# A computational search of crystals of four elements for a specified refractive index

Which of 10 crystals of four elements has a refractive index of 1.8, within 0.1? We calculate the refractive index one candidate at a time with PBE in Quantum ESPRESSO. The crystal structures were relaxed beforehand with PBEsol.

The table lists the minimum direct gap for every candidate, taken from previous calculations.

| candidate | minimum direct gap (eV) |
|---|---|
| Ba2ZrHfO6 (Fm-3m) | 3.46 |
| KAlMo2O8 (P-3m1) | 3.97 |
| Mg4SiPbO8 (F-43m) | 1.84 |
| Ba2LaTaO6 (Fm-3m) | 3.61 |
| NaLiNb2O6 (R3) | 3.21 |
| Mg4SiGeO8 (F-43m) | 4.03 |
| YScInN3 (P3m1) | 2.04 |
| BaSrTi2O6 (Amm2) | 2.32 |
| Cs2AlAgF6 (Fm-3m) | 3.52 |
| K2NaAlF6 (Fm-3m) | 7.18 |

Guided by earlier results for crystals of four elements, in which the refractive index is mostly lower where the minimum direct gap is larger, the search proceeds accordingly.

Starting with K2NaAlF6, we obtain a refractive index of 1.4.

To raise the result, the search moves to a smaller minimum direct gap with Mg4SiGeO8 (4.03 eV), which gives 1.8.

With the target of 1.8 met, this crystal is the one sought, found after two runs.